Working out the biaxial strain in the (001) plane needed for a given mean nearest-neighbour distance in W3MoO12 (Pmm2)

We used UPET 0.3.1 with PET-MAD-S 1.6 to work out which biaxial strain in the (001) plane gave W3MoO12 (Pmm2) a mean nearest-neighbour distance of 1.8145 Å, allowing 0.0010 Å either way. Only the settings -1.6, -0.8, 0, +0.8 and +1.6 % are admissible for the calculations.

We started at 0 % and got 1.8076 Å. Since stretching a crystal usually moves its atoms apart, and our value was too low, we went to +1.6 % next. It came out at 1.8229 Å. A straight line through the last two runs reached the target at about +0.72 %. The nearest setting available was +0.8 %, and it gave 1.8149 Å. So we had hit the target within the tolerance and stopped.